Which of 14 crystals of space group Immm has a mean nearest-neighbour distance of 2.63 Å, within 0.03 Å? The mean nearest-neighbour distance is calculated with MACE-MPA-0 in MACE 0.3.16 for one candidate at a time. The mean atomic mass of each candidate is already known:

```
candidate,mean atomic mass (u)
SiGe3O8,31.16
HfV3O8,38.28
ZrRu2N3,55.90
Nb3CN2,53.12
HfGe3O8,43.70
Cu2Pt,107.39
Sr2CuS2O,53.15
Cu2Rh,76.67
ZrTa2C3,81.53
Ta2Nb3N5,71.07
Ca3Zn4As4,61.95
Ti2NbN3,38.44
LuY2N3,65.80
TaNbCoRu5,104.77
```

Guide for the choice: in earlier results on crystals of space group Immm, those with a higher mean atomic mass mostly had a larger mean nearest-neighbour distance.

HfGe3O8 is calculated first: 1.92 Å. The value is too low. TaNbCoRu5, with a higher mean atomic mass of 104.77 u, comes next and gives 2.74 Å. Too high. Next is Cu2Rh, with the lower mean atomic mass of 76.67 u, giving 2.61 Å. This crystal matches the target of 2.63 Å. The search ends after three runs.